Among 11 point defects in crystals that contain rubidium, we look for one with a maximum gap near the Fermi level of 2.61 eV, to within 0.20 eV. Calculations use PBE in GPAW, one candidate per run.

From earlier calculations, the change in volume per atom of each candidate is already known:

| candidate | crystal structure | defect | change in volume (%) |
|---|---|---|---|
| Rb2CaSnCl6 | R3 | Ba-doped, cell of 30 atoms | 0.33 |
| RbLuSe2 | R-3m | Ba-doped, cell of 28 atoms | −1.61 |
| RbNaHI | P4mm | 12.5% Te | −0.19 |
| RbScCdN2 | P-4m2 | 25% Ti | 0.74 |
| RbKH2 | R-3m | Ba-doped, cell of 28 atoms | 1.23 |
| CsRbCl2 | P4/mmm | Sr-doped, +2% biaxial strain in the (001) plane, cell of 32 atoms | 0.80 |
| RbCl | R-3m | Se-doped, +1% biaxial strain in the (111) plane, cell of 32 atoms | 0.87 |
| RbF | rock salt | Cs-doped, cell of 32 atoms | 1.37 |
| Rb2PdC2 | P-3m1 | B-doped, −0.75% biaxial strain in the (0001) plane, cell of 30 atoms | 0.45 |
| RbCdF3 | cubic perovskite | Sr-doped, cell of 40 atoms | 0.65 |
| Rb2MnS2 | Ibam | 25% Ba | −4.92 |

Earlier results for point defects in crystals that contain rubidium point to a trend. A larger change in volume per atom mostly comes with a larger maximum gap near the Fermi level, so we pick candidates accordingly. For Sr-doped RbCdF3, the first crystal calculated, the maximum gap near the Fermi level is 3.02 eV. The last value is too high. A smaller change in volume per atom points to Ba-doped Rb2CaSnCl6, at 0.33 %, which gives 2.52 eV. That matches the target within the tolerance. This crystal is the one we were looking for.